### Tuning the strain normal to the plane of SiC (P6_3mc) by biaxial strain in the (10-10) plane

The aim is to find the biaxial strain in the (10-10) plane at which the strain normal to the plane of SiC (P6_3mc) reaches −0.321 %, within 0.030 %. This is determined by a series of PBE calculations in GPAW. Calculations are available only at the following settings: -1, -0.5, +0.5 and +1 %.

A first calculation is made at −0.5 % and returns 0.169 %. The result up to this point is too high. Given that a crystal that is stretched in a plane usually gets thinner across it, the setting +1 % is examined next. It gives −0.321 %. This is within the tolerance around the target, and no further runs are needed. The search required two runs in total.